# Finding the pressure that gives Sr2RhO4 (I4/mmm) a chosen mean nearest-neighbour distance

For Sr2RhO4 (I4/mmm), the task is to locate the pressure that gives a mean nearest-neighbour distance of 2.1253 Å, with a tolerance of 0.0050 Å. The runs are done with MACE-MPA-0 in MACE 0.3.16. The calculations can only be run at the following settings: 0, 5, 10 and 20 GPa.

The search begins at 0 GPa, where the value is 2.1365 Å. Our current result is too high. We know from physics that pressure usually brings the atoms closer together. This points to 5 GPa as the next setting, and the calculation gives 2.1093 Å. No setting meets the tolerance. The target of 2.1253 Å falls between the results for the neighbouring settings 0 GPa and 5 GPa, and there is no setting between these two to try. Of the two, 0 GPa comes closer, giving 2.1365 Å. Interpolating linearly, we would expect the target near 2.1 GPa.